### Among crystals that contain tantalum, one crystal with the wanted density

Among 11 crystals that contain tantalum, a crystal is sought whose density is 15.98 g/cm³, within 0.40 g/cm³. Each candidate is calculated in turn with PBE, using VASP. Each candidate's mean atomic mass is known beforehand and given in the table.

\begin{tabular}{lrr}
\hline
candidate & structure & mean atomic mass (u) \\
\hline
TaSi2 & Fddd & 79.04 \\
Ti2TaSi3 & P4/mmm & 60.16 \\
Cs3Ta & Cu3Au type & 144.92 \\
TaSi6 & Pm-3m & 49.92 \\
Ta3N & P4/mmm & 139.21 \\
Ta2Hg & P6/mmm & 187.50 \\
BaTa3O2 & P-4m2 & 118.70 \\
La4TaO & F-43m & 125.43 \\
Ta2PtS4 & Cmmm & 97.89 \\
TaN & Cmmm & 97.48 \\
SrTaBe4 & P4/mmm & 50.77 \\
\hline
\end{tabular}

Among crystals that contain tantalum, a higher mean atomic mass has in earlier results mostly gone with a higher density. The search makes use of this.

The first candidate is SrTaBe4, whose density comes out as 4.08 g/cm³. As the value is below the target, Cs3Ta is tried next, having a higher mean atomic mass (144.92 u). It yields 4.48 g/cm³. The value lies below the target. The next candidate has a higher mean atomic mass: Ta2Hg, at 187.50 u, which gives 16.08 g/cm³. This crystal is the one sought, and the search ends here.